One candidate at a time, the band gap of 15 crystals that contain selenium is calculated with HSE06@PBE in GPAW 26.7.0 until one comes to 1.916 eV, within 0.100 eV. Before these calculations, all structures were relaxed with PBEsol. The table below lists the mean atomic mass already known for each candidate.

```
candidate   structure  mean atomic mass (u)
Al4TeSeS2          Pm                  47.3
K2SnSe3           P-1                  72.3
Be3HgSe2S2       P3m1                  56.2
MgCdHgSe3        P3m1                  95.7
Mg3CdSe3S         R3m                  56.8
Ca4SeO3         Pm-3m                  35.9
MgHgSe2            Pm                  95.7
Zn5CdSe6         P3m1                  76.1
Pb4Se3S        I4/mmm                 137.2
Cs2HgSe       Heusler                 136.3
Y4TeSeO4         Cmmm                  62.6
Mg6TeSeO12        R-3                  27.2
MgZnSe2           R3m                  61.9
PbSeO3         P2_1/m                  66.8
ZrSnSe2S2         P-4                  72.0
```

Trend from earlier results, limited to crystals that contain selenium: higher mean atomic mass, mostly smaller band gap. Candidates are picked accordingly.

The search starts with Mg6TeSeO12, which gives 4.489 eV. The value is above the target, so MgCdHgSe3 comes next. Its mean atomic mass, 95.7 u, is higher, and its result is 1.091 eV. A linear estimate from the last two results gives a mean atomic mass of about 79.1 u. The closest remaining candidate is Zn5CdSe6 (76.1 u), which yields 1.877 eV. The target value 1.916 eV is met by this crystal, and the search stops.